Using SevenNet with SevenNet-l3i5, we looked for the biaxial strain in the (001) plane at which ZrHfTiNbO8 (I-4) attains a volume per atom of 11.306 Å³, accepting results within 0.020 Å³. Runs are available at 0, +1.2, +2.4 and +3.6 % and at no other settings.

Beginning at +1.2 %, we find 11.464 Å³. The value so far is too high. Since stretching a crystal usually gives it more volume, the next run moved to 0 %, which gave 11.305 Å³. That result lies within the tolerance, and no further runs were needed. The search took two runs in total. By interpolation between the runs, the setting for exactly 11.306 Å³ is about +0.01 %.